Search among point defects in crystals that contain sulfur for a target change in volume per atom

Which of 10 point defects in crystals that contain sulfur has a change in volume per atom of 5.313 %, within 0.100 %? To answer this, we calculated the change in volume per atom of the candidates one at a time, with rVV10 in the unnamed plane-wave code. For each of the candidates, the distance to the site's neighbours is available from previous calculations, as shown below.

| candidate | crystal structure | defect | mean distance to neighbours (Å) |
|---|---|---|---|
| HfS2 | CdI2 type | Rh-doped, cell of 27 atoms | 2.485 |
| Mo2Te3S | Cm | 8.33% P | 2.440 |
| VMoTe3S | P3m1 | As-doped, cell of 24 atoms | 2.479 |
| Bi2S2O | P4/nmm | 12.5% Te | 3.058 |
| GaTlSeS | P-6m2 | Fe-doped, cell of 32 atoms | 2.372 |
| Hf2SnSe3S3 | P3m1 | Pb-doped, cell of 36 atoms | 2.730 |
| Zr2Hf3Se7S3 | P3m1 | Cl-doped, cell of 45 atoms | 2.755 |
| HfSnSe2S2 | P3m1 | N-doped, cell of 24 atoms | 2.087 |
| ReWTeS3 | P2_1/m | Cl-doped, cell of 24 atoms | 2.835 |
| TaWSe3S | P3m1 | Fe-doped, cell of 24 atoms | 2.471 |

Earlier results for point defects in crystals that contain sulfur show that those with a larger distance to the site's neighbours mostly also have a larger change in volume per atom, and this was used to guide the choice of candidates.

1. A first calculation, for As-doped VMoTe3S, yielded a change in volume per atom of -1.407 %.
2. The result was too low. We therefore chose a candidate with a larger distance to the site's neighbours, Bi2S2O with 12.5% Te with 3.058 Å, and obtained 5.332 %.

That matches the target of 5.313 %, and the search was complete.